**Finding the biaxial strain in the (11-20) plane at which Al2Ga2SbAs3 (R3m) reaches a target mean nearest-neighbour distance**

For Al2Ga2SbAs3 (R3m), which biaxial strain in the (11-20) plane brings the mean nearest-neighbour distance to 2.504 Å? We accept a result within 0.002 Å. Calculations are done with PBEsol, using VASP. Runs are possible only at 0, +1.5, +3 and +4.5 %.

We start at 0 %. The result is 2.492 Å.

So far the value is too low. Physics helps here: stretching a crystal usually moves its atoms apart. The next run therefore uses +1.5 % and gives 2.503 Å. The result lies within the tolerance, so the search is over.